### Steering GaP (zinc blende) towards a target lattice parameter a through the share of Ga replaced by Mg

The question is simple: for which share of Ga replaced by Mg does the lattice parameter a of GaP (zinc blende) come to 5.542 Å, within a margin of 0.004 Å? Calculations with PBE in VASP supply the answer. Only certain settings are open to the calculations here, namely 0, 6.25, 12.5 and 25 %.

At 25 %, the starting point, the result is 5.586 Å. The search began at an extreme setting, and the result came out too high. That leaves settings on one side only. Trying 12.5 % next gives 5.543 Å. The result is within the tolerance, so the search finishes after two runs.